A search among crystals that contain lanthanum for a chosen band gap

Among 14 crystals that contain lanthanum, we look for a band gap of 2.007 eV, within 0.100 eV. Calculations with PBE+rVV10L in VASP test the candidates one after another. All structures come from an earlier relaxation with PBEsol. Known beforehand is the mean atomic mass of each candidate:

```
candidate,mean atomic mass (u)
La3Pb7 (Cmmm),186.71
LaC2 (I4/mmm),54.31
KLaTi2O6 (I-42m),36.97
LaAgF4 (P-6m2),53.80
LaFeO3 (R-3c),48.55
Ca2LaNbO6 (Pmm2),40.80
La2Y2ScAl3O12 (P-4),38.68
LaLu2AlO6 (I4/m),61.18
LaYAl2O6 (I-42m),37.78
La2ScRuO6 (P4/mmm),51.98
La2YScO6 (P4/mmm),50.77
LaRu2P2 (I4/mmm),80.60
La2Ti2O7 (Cmc2_1),44.14
LaFeO3 (cubic perovskite),48.55
```

Among crystals that contain lanthanum, a higher mean atomic mass mostly goes with a smaller band gap. Earlier results show this. We use it to pick the next candidate.

The search begins with La2Ti2O7. It gives 2.821 eV. That is too high. So a crystal with a higher mean atomic mass comes next: LaLu2AlO6, whose mean atomic mass is 61.18 u. It gives 1.963 eV. The result matches 2.007 eV within the tolerance. The search among the crystals stops here.